Task: find the biaxial strain in the (100) plane at which CoNiI4 (C2/m) has a density of states near the Fermi level of 0.821 states/eV per atom (tolerance 0.007 states/eV per atom). Calculations are run with vdW-DF-C09 in SIESTA. Geometries: relaxed earlier with rev-vdW-DF2. No settings other than 0, +1, +2 and +3 % can be run.

A first run at +2 % gives 0.876 states/eV per atom. Too high, but one run does not show which way to go. At +3 %, 0.932 states/eV per atom is obtained. A straight line through the last two runs reaches the target at about +1.0 %. The nearest available setting, +1 %, gives 0.835 states/eV per atom. The last step went the right way but not far enough, so 0 % is tried next. It gives 0.802 states/eV per atom. The target of 0.821 states/eV per atom is bracketed by the results for 0 % and +1 %, and these settings are neighbours, but both results are outside the tolerance. The search therefore ends without a setting. The closest result is 0.835 states/eV per atom, obtained with +1 %. A straight line between the two results gives about +0.6 %.